Mean nearest-neighbour distance across crystals of space group I4mm: finding a match to the target

The aim is to find, among 9 crystals of space group I4mm, a crystal whose mean nearest-neighbour distance is 2.15 Å to within 0.03 Å. Each candidate is calculated in turn with PBEsol using CP2K.

The mean atomic mass is already known for every candidate and is listed below.

```json
[
  {"candidate": "CoNiRuSi6", "mean atomic mass (u)": 43.02},
  {"candidate": "CoPtRuSi6", "mean atomic mass (u)": 58.18},
  {"candidate": "ZrTiGe2O6", "mean atomic mass (u)": 38.03},
  {"candidate": "BaSr2CaSb2O", "mean atomic mass (u)": 87.45},
  {"candidate": "LaIrGe3", "mean atomic mass (u)": 109.80},
  {"candidate": "TaVO5", "mean atomic mass (u)": 44.56},
  {"candidate": "CoIrRuSi6", "mean atomic mass (u)": 57.86},
  {"candidate": "TiTaNbC3", "mean atomic mass (u)": 59.63},
  {"candidate": "NbW2Si3Ge3", "mean atomic mass (u)": 84.75}
]
```

For crystals of space group I4mm, earlier results show that the mean nearest-neighbour distance is mostly larger where the mean atomic mass is higher, so the search follows that trend. The first candidate is BaSr2CaSb2O, and its mean nearest-neighbour distance comes out at 2.83 Å. As the result lies above the target, the search continues with ZrTiGe2O6, where the mean atomic mass is lower at 38.03 u, and obtains 1.96 Å. Drawing a straight line through the two most recent results suggests a mean atomic mass near 48.82 u, so the next candidate is TaVO5, with 44.56 u, which yields 1.80 Å. For TaVO5 the value went the wrong way despite the rule of thumb, which shows that the mean atomic mass alone does not decide the outcome. Even so, the search goes on. Being too low, this calls for a candidate with a mean atomic mass that is higher. TiTaNbC3, at 59.63 u, gives 2.16 Å. This is the crystal we were looking for, so the search stops here.